**Locating the pressure at which CsO (Immm) attains a target mean nearest-neighbour distance**

For CsO (Immm), the pressure required for a mean nearest-neighbour distance of 2.2496 Å within 0.0020 Å is located by successive PBE runs in VASP 6.6.1. Calculations are available only at the following settings: 0, 1, 2 and 4 GPa.

At 2 GPa, the initial calculation yields 2.2225 Å.

The current value is too low. Since pressure usually brings the atoms closer together, the next run uses 1 GPa and gives 2.2355 Å.

From a straight line through the last two runs, the target lies at about -0.1 GPa. The run at 0 GPa, the closest available setting, gives 2.2489 Å.

The target of 2.2496 Å is thus reached within tolerance after three runs.